**Reaching a chosen density in La2O3 (P-3m1) by adjusting the pressure**

This work finds, by PBEsol calculations with Quantum ESPRESSO, the pressure for which the density of La2O3 (P-3m1) equals 7.093 g/cm³ to within 0.020 g/cm³. We considered exclusively the values 0, 2, 4, 6 and 8 GPa.

A first calculation at 0 GPa returns 6.760 g/cm³.
Because pressure raises the density, a result that is too low points to 4 GPa as the next setting. This run gives 6.980 g/cm³.
Next comes 6 GPa, the setting closest to the linear estimate of about 6.1 GPa. It gives 7.086 g/cm³.
Since this matches the target of 7.093 g/cm³ within the tolerance, no further runs are needed.